Screening crystals that contain silver by density of states near the Fermi level

Which of 14 crystals that contain silver comes to a density of states near the Fermi level of 1.20 states/eV per atom, within 0.04 states/eV per atom, is found by calculating the candidates one after another with PBE in ABINIT. Previous calculations have established the volume per atom of every candidate. These values are collected in the following table.

| candidate | volume per atom (Å³) |
|---|---|
| InAgPCl (P-6m2) | 26.474 |
| CuAg2Sn (Heusler) | 18.114 |
| AgMo (Cmmm) | 16.493 |
| AgMo (R-3m) | 16.542 |
| LiInAg2 (Heusler) | 18.385 |
| InAg3 (Cu3Au type) | 19.013 |
| AgSn2 (P6/mmm) | 24.921 |
| TaAgRu2 (Heusler) | 15.704 |
| AgRu (WC type) | 15.818 |
| LiAg2Sn (Heusler) | 18.691 |
| AgW4 (I4/m) | 16.464 |
| AgPt (WC type) | 16.465 |
| KAgMo2C2 (P-6m2) | 15.846 |
| LiAg2 (P-3m1) | 16.995 |

The choice of candidates is guided by what earlier results show for crystals that contain silver: a larger volume per atom usually comes with a lower density of states near the Fermi level.

Starting with AgPt, we find a density of states near the Fermi level of 0.42 states/eV per atom. This is too low, so the next candidate should have a smaller volume per atom: TaAgRu2, with 15.704 Å³. It gives 1.38 states/eV per atom. Following a straight line through the latest pair of results gives a volume per atom of about 15.847 Å³. At 15.846 Å³, KAgMo2C2 is the closest candidate left, and it gives 0.61 states/eV per atom. The result is below the target. Turning to a crystal with a smaller volume per atom, we pick AgRu (15.818 Å³) and get 1.20 states/eV per atom. That result lies within the tolerance, which makes this crystal the one being sought. The search ends after four runs.